Finding a target change in volume per atom among sulfur-doped crystals

The question is which of 12 sulfur-doped crystals has a change in volume per atom of 5.50 %, within 0.20 %. We calculate the change in volume per atom one candidate at a time with PBE in VASP. From earlier calculations, the candidates have the following values of distance to the site's neighbours:

| candidate | crystal structure | defect | mean distance to neighbours (Å) |
|---|---|---|---|
| Ga2PN | P-4m2 | S-doped, cell of 32 atoms | 2.48 |
| Zr2Fe2AsI | R3m | S-doped, cell of 24 atoms | 2.76 |
| Nb4N3 | I4/mmm | S-doped, cell of 35 atoms | 2.41 |
| LiI | NiAs type | S-doped, cell of 48 atoms | 2.44 |
| Si3Ge3N8 | R-3m | S-doped, cell of 28 atoms | 2.21 |
| GaInAs2 | P-4m2 | S-doped, cell of 32 atoms | 2.61 |
| ZrHf3Ti2N6 | Pm | S-doped, cell of 24 atoms | 2.44 |
| Na2Re2AsP | P4mm | S-doped, +3% biaxial strain in the (001) plane, cell of 24 atoms | 2.42 |
| MgSnN2 | P-6m2 | S-doped, cell of 32 atoms | 2.44 |
| Ta2NbN3 | P-6m2 | S-doped, cell of 24 atoms | 2.35 |
| Cd2TeSe | R3m | S-doped, cell of 28 atoms | 2.62 |
| Ge3N4 | I-43d | S-doped, cell of 28 atoms | 2.26 |

For sulfur-doped crystals, earlier results point to a trend: as the distance to the site's neighbours goes up, the change in volume per atom mostly goes down. So a larger distance to the site's neighbours suggests a smaller change in volume per atom, and we pick accordingly. Starting with S-doped Na2Re2AsP, we get a change in volume per atom of -0.19 %. That is too low, so we move to a crystal with a smaller distance to the site's neighbours: S-doped Ge3N4, at 2.26 Å. It gives 5.63 %. That matches the target of 5.50 %, and the search ends with this crystal.